### Searching over share of Se replaced by P for a target lattice parameter b in BiSbTeSe2 (P2/m)

The aim here is to find the share of Se replaced by P that gives BiSbTeSe2 (P2/m) a lattice parameter b of 4.107 Å, within 0.004 Å. I ran the calculations with PET-OMAD-S+D3(BJ) in UPET 0.3.1. The settings are limited to 0, 6.25, 12.5 and 25 %, so any run has to use one of them.

I started at 6.25 %, which gave 4.091 Å. The value is too low, and one run alone does not show the direction. A second run at 12.5 % gave 4.076 Å.

This took the value further from the target. I went the other way, to 0 %, and got 4.104 Å. Since this lies within the tolerance, no further runs were needed. The search took three runs in total.